## Selection of crystals of space group I-42d by mean nearest-neighbour distance

This search looked among 8 crystals of space group I-42d for one with a mean nearest-neighbour distance of 3.0180 Å, within 0.0300 Å. Candidates were calculated one after another using HSE06 in the unnamed code.

Each candidate's mean atomic mass was known beforehand, as listed here.

```
candidate,mean atomic mass (u)
SnPb3,185.08
SiSnP2,52.19
CuSiP2,38.39
GeSn3,107.19
ZnSnSb2,106.90
ZnSiP2,38.85
SiSn3,96.05
ZnSnP2,61.51
```

In earlier results for crystals of space group I-42d, those with a higher mean atomic mass mostly also had a larger mean nearest-neighbour distance, and this trend guided the search.

The first candidate was SiSnP2, with a mean nearest-neighbour distance of 2.4005 Å.

Since the value was too low, GeSn3 was calculated next, as its mean atomic mass of 107.19 u was higher. The result was 2.8882 Å.

The value fell short of the target, so the search moved to a higher mean atomic mass, taking SnPb3 (185.08 u). It gave 3.1151 Å.

No crystal was found. Over three runs, the computed values, together with the search rule, narrowed the expected mean atomic mass to the range from 107.19 u to 185.08 u. No untried candidate lay in this range. The closest computed value was 3.1151 Å, for SnPb3.